# Searching among films that contain cadmium for a crystal with a chosen ionisation energy

Target for this search: an ionisation energy of 8.7 eV, within 0.1 eV, among 10 films that contain cadmium. Candidates are calculated in turn with LAK in VASP. The crystal structures used here had been relaxed beforehand with PBE. Each candidate's band gap, taken from earlier calculations, appears in the following table.

| candidate | crystal structure | film | band gap (eV) |
|---|---|---|---|
| Zn3Cd2TeSe4(100) | Imm2 | 8.5 Å | 1.988 |
| CdF2(111) | fluorite | 19.0 Å | 3.666 |
| Mg4CdSe5(11-20) | R3m | 6.4 Å | 2.884 |
| CdHgS2(11-20) | – | 8 Å, S at the surface | 1.581 |
| Cd4HgS5(100) | I-4m2 | 6.3 Å | 1.855 |
| CdHgTeS(11-20) | – | 8 Å, Te at the surface | 1.049 |
| MgCdTe2(11-20) | R3m | 9.3 Å | 2.405 |
| Cd3TeSeS(100) | Imm2 | 8.9 Å | 1.585 |
| MgCdSeS(11-20) | R3m | 8.4 Å | 2.830 |
| Mg2ZnCdO4(11-20) | R3m | 7.8 Å | 1.681 |

Among films that contain cadmium, a larger band gap has mostly gone with a higher ionisation energy in earlier results, and the choice here follows this.

For the first candidate, Cd4HgS5(100), the ionisation energy comes out at 6.1 eV.

Too low. Next is CdF2(111), whose band gap of 3.666 eV is larger, with a result of 8.8 eV.

That matches 8.7 eV closely enough, so the search stops after two runs.